Among 9 crystals with the spinel structure, we seek one with a lattice parameter a of 10.569 Å within 0.090 Å. The calculations use PBE as implemented in VASP 6.6.1, one candidate at a time.

The following table gives the known mean atomic mass for all candidates.

```
candidate  mean atomic mass (u)
Ti2CuS4                   41.07
LiMn2S4                   35.01
AlCd2O4                   45.11
LiMn2Te4                  89.60
CrGa2O4                   36.49
Cr2CuSe4                  69.06
AlCo2O4                   29.83
ZnAl2S4                   35.37
Ni2SiO4                   29.92
```

The choice of candidates follows a trend in earlier results for crystals with the spinel structure. There, a higher mean atomic mass mostly comes with a larger lattice parameter a.

Ni2SiO4 is calculated first. The result is 8.124 Å. Since the value is below the target, we try Cr2CuSe4, with a higher mean atomic mass of 69.06 u. This gives 10.407 Å. This falls short of the target. The next candidate has a higher mean atomic mass. We choose LiMn2Te4, with 89.60 u, which yields 11.449 Å. The search ends without a match. The results so far and the search rule place the wanted crystal at a mean atomic mass between 69.06 u and 89.60 u. No untried candidate has a mean atomic mass in that range. The closest result was that of Cr2CuSe4, at 10.407 Å.